Among 10 crystals of two elements, one with a density of 3.697 g/cm³ to within 0.200 g/cm³ was sought. Candidates were calculated one at a time with PBE in the unnamed code. The mean atomic mass is already known for every candidate and is listed below.

```json
[
  {"candidate": "Al2O3", "structure": "Fdd2", "mean atomic mass (u)": 20.39},
  {"candidate": "In4Cu", "structure": "I4/mmm", "mean atomic mass (u)": 104.57},
  {"candidate": "LiAu", "structure": "CsCl type", "mean atomic mass (u)": 101.95},
  {"candidate": "LaZn", "structure": "CsCl type", "mean atomic mass (u)": 102.14},
  {"candidate": "Co2Cu", "structure": "I4/mmm", "mean atomic mass (u)": 60.47},
  {"candidate": "CsBi", "structure": "P2_1/c", "mean atomic mass (u)": 170.94},
  {"candidate": "Al5Mo", "structure": "P6_322", "mean atomic mass (u)": 38.48},
  {"candidate": "GeO2", "structure": "I4/mmm", "mean atomic mass (u)": 34.88},
  {"candidate": "Sc8Te", "structure": "P-62m", "mean atomic mass (u)": 54.14},
  {"candidate": "Fe7Sn4", "structure": "P-6m2", "mean atomic mass (u)": 78.70}
]
```

Since, for crystals of two elements, a higher mean atomic mass has mostly been found together with a higher density, this trend served as a guide for the choice.

The search opens with GeO2, whose density comes out at 2.649 g/cm³. Since the value falls short, a candidate with a higher mean atomic mass comes next. That is Sc8Te (54.14 u), which gives 3.684 g/cm³. The search thus ends with this crystal, which meets the target within the tolerance.